## Search over the strain along [100] under uniaxial stress for a desired band gap of Si3SnC4 (Amm2)

This search looks for the strain along [100] under uniaxial stress that brings the band gap of Si3SnC4 (Amm2) to 1.86 eV, with a tolerance of 0.02 eV, using HSE06@PBE calculations run in GPAW. The geometries were taken from an earlier relaxation with PBEsol. We were able to run the calculations at -1.6, -0.8, 0, +0.8 and +1.6 %, and at no other settings.

A first calculation at +0.8 % gives a value of 1.77 eV. This is too low, and a single run does not show which way to go. A second run at -0.8 % gives 1.59 eV. Based on a linear estimate through the last two runs, the target should lie at about +1.60 %. At +1.6 %, the nearest available setting, the result is 1.85 eV. This is within the tolerance, and the search ends with three runs in total.